At which share of Ge replaced by Si does the lattice parameter a of ZrAgGe2 (P4/nmm) reach 3.7925 Å, within 0.0040 Å? We answer this with PET-OMAD-S calculations in UPET. Runs can be performed at 0, 37.5, 62.5, 75 and 100 %, but not at any intermediate setting.

Our first run is at 62.5 % and gives 3.8037 Å. This is too high, and one run does not show which way to go, so we try 100 %, which gives 3.7699 Å. A straight line through the last two runs reaches the target at about 75 %. The nearest available setting, 75 %, gives 3.7923 Å. That result meets the target of 3.7925 Å within the tolerance, and we stop after three runs.